**Strain along the line at right angles to a shortest lattice vector under uniaxial stress and the minimum direct gap of ScSb3Te2Se4 (single layer)**

Calculations with PBEsol in VASP were used to find at which strain along the line at right angles to a shortest lattice vector under uniaxial stress the minimum direct gap of ScSb3Te2Se4 (single layer) came to 1.077 eV, within 0.006 eV. Runs were possible only at 0, +1, +2 and +3 %.

A first run was made at 0 %, giving 1.038 eV. Because the first run had already used an extreme setting and its value was too low, the search could only move in one direction. The next run used +2 %, which gave 1.096 eV.

A straight line through the last two runs reached the target at about +1.3 %. The nearest available setting was +1 %, which gave 1.067 eV. Between the adjacent settings +1 % and +2 %, the result passed through 1.077 eV without either value landing within the tolerance. The recorded best was +1 %, with 1.067 eV. On a straight line between the two results, the target would be reached at about +1.3 %.